TaNbP2 (Pmm2): uniaxial stress as controlled by strain along [010] under uniaxial stress

Using MACE-MPA-0 in MACE 0.3.16, the strain along [010] under uniaxial stress was adjusted from run to run to bring the uniaxial stress of TaNbP2 (Pmm2) to -3.4 GPa, within 0.6 GPa. The available settings are limited to -2, -1, +1 and +2 %.

The first run, at +2 %, gives 5.6 GPa.

It is known that more stretching needs more tensile stress. As the value at this point was too high, -1 % was chosen next and returned -3.1 GPa.

This meets the target within the tolerance, and the search finished after two runs.